**On the biaxial strain in the plane normal to [111] required for a given band gap of BaZrO3 (cubic perovskite)**

This problem asks for the biaxial strain in the plane normal to [111] that brings the band gap of BaZrO3 (cubic perovskite) to 3.14 eV, within 0.01 eV. Each run is a PBEsol calculation in the unnamed code. The settings for which runs can be made are limited to -2.5, -2, -1.5, -1, -0.5 and 0 %. Values between or beyond these cannot be calculated.

The initial calculation at 0 % yields 3.18 eV. The first run, at the extreme setting, gave a value that was too high, which leaves only one direction open. The run at -1 % comes next and yields 3.14 eV. The result agrees with the target of 3.14 eV within the tolerance, so the search is complete after two runs.